This search goes through 13 films with (010) faces that contain sulfur, calculating the ionisation energy of each in turn with PBEsol in SIESTA, until one reaches 5.61 eV within 0.08 eV. Listed below is the band gap for each candidate, taken from earlier calculations.

| candidate | crystal structure | film | band gap (eV) |
|---|---|---|---|
| Li3AuS2(010) | Ibam | 5.6 Å | 2.38 |
| Na2SO4(010) | Fddd | 9.8 Å | 4.55 |
| Ge3Te2S(010) | Cm | 6.1 Å | 0.52 |
| GaAgSeS(010) | Cc | 4.1 Å | 2.51 |
| ZrS2(010) | P2_1/c | 9.5 Å | 0.74 |
| CsSO2F(010) | Pnma | 9.5 Å | 3.73 |
| Ge5Te3S2(010) | Cm | 4.0 Å | 1.39 |
| Sn2TeS(010) | Cm | 6.4 Å | 0.16 |
| Ge3Sn2Te3S2(010) | Cm | 4.1 Å | 1.04 |
| Mg3Se2S(010) | Cmc2_1 | 3.6 Å | 3.44 |
| ZrHfS4(010) | P2_1/c | 12.5 Å | 0.87 |
| PdS2(010) | Pbca | 5.6 Å | 0.63 |
| SrSnS3(010) | Pnma | 7.7 Å | 1.05 |

Among films with (010) faces that contain sulfur, earlier results show that a larger band gap mostly goes with a higher ionisation energy, and the choice follows this.

Starting with ZrHfS4(010) gives 6.23 eV.

Since the result exceeds the target, Sn2TeS(010) follows, with a smaller band gap of 0.16 eV, and yields 4.30 eV.

From the last two results, a straight line points to a band gap near 0.64 eV. Running PdS2(010), at 0.63 eV, gives 5.62 eV.

The search ends here, after three runs: this crystal meets the target, 5.61 eV.